The goal is the pressure that brings the lattice parameter b of TaNbN2 (C2/m) to 3.093 Å, with a tolerance of 0.001 Å. The runs use PBE in GPAW 26.7.0. Only the settings 0, 1.5, 3 and 6 GPa are available for runs.

The first run, at 0 GPa, gives 3.104 Å.

The value so far is too high. Since pressure usually shortens the lattice parameters, the search moves to 3 GPa, which gives 3.094 Å. The target of 3.093 Å is met within the tolerance, so no further run is needed.